## The biaxial strain in the (010) plane at which GaIn2N3 (Cm) reaches a set mean nearest-neighbour distance

This section looks for the biaxial strain in the (010) plane that gives GaIn2N3 (Cm) a mean nearest-neighbour distance of 2.0268 Å, within 0.0006 Å. All runs use PBEsol in VASP 6.6.1. Calculations are available only at -1.5, -1, -0.5 and 0 %.

Run 1 is at 0 % and gives 2.0317 Å. A result that is too high calls for a change of setting. The change is chosen because stretching a crystal usually moves its atoms apart. -1 % is taken next. It yields 2.0229 Å. A linear estimate gives about -0.56 %. The run is made at -0.5 %, as close as the settings allow. The result is 2.0272 Å. The result matches the target of 2.0268 Å within the tolerance. No further run is needed.